For MoSeS (R3m), we look for the strain along [11-20] under uniaxial stress that gives a mean nearest-neighbour distance of 2.4385 Å, to within 0.0004 Å. Each run is a PBE+D3(BJ) calculation in VASP. The choice is restricted to 0, +1, +2 and +3 %, since these are the only settings at which a run can be made.

At +1 %, the starting point, the result is 2.4413 Å. The value is too high, but from one run we cannot tell the direction. So we try +3 %, which gives 2.4359 Å.

A linear estimate from the last two runs puts the target near +2.0 %. The nearest setting we can use is +2 %, and it gives 2.4386 Å. We have our answer: +2 %, giving 2.4386 Å. It took three runs to get there.